**Identifying a crystal with a chosen density of states near the Fermi level among films that contain titanium**

Using PBE in VASP, we calculate the density of states near the Fermi level of 11 films that contain titanium in sequence until one reaches 0.837 states/eV per atom within 0.020 states/eV per atom.

For each candidate, the mean nearest-neighbour distance is known from earlier calculations and is listed below.

```
candidate       crystal structure    film  mean nearest-neighbour distance (Å)
HfTiCN(110)                P4/mmm   8.9 Å                               2.1422
TiTaNbC3(010)                Imm2   4.4 Å                               2.1386
TiVO4(010)                   Cmmm  13.2 Å                               1.8770
TiPtSi2(100)               Pmn2_1   8.1 Å                               2.5145
Hf2TiC3(10-10)              P-3m1  11.2 Å                               2.1545
Ti2CN(110)                 P4/mmm   6.4 Å                               2.0938
TiCu(110)                  P4/nmm   8.8 Å                               2.5621
TiAlCo2(110)               P4/mmm   6.2 Å                               2.4603
TiIrO4(100)                 I-4m2   7.7 Å                               1.9066
TiSi(010)                    Cmmm   8.4 Å                               2.6334
TiAl2(010)                   Cmmm   6.1 Å                               2.7414
```

For films that contain titanium, a higher density of states near the Fermi level has mostly been found together with a larger mean nearest-neighbour distance, and the selection relies on this.

1. For TiSi(010), the first candidate, the density of states near the Fermi level comes out as 0.869 states/eV per atom.
2. This is too high, so a crystal with a smaller mean nearest-neighbour distance follows: TiCu(110), with 2.5621 Å. It gives 0.849 states/eV per atom.

With the target of 0.837 states/eV per atom met, this crystal is the one sought, found after two runs.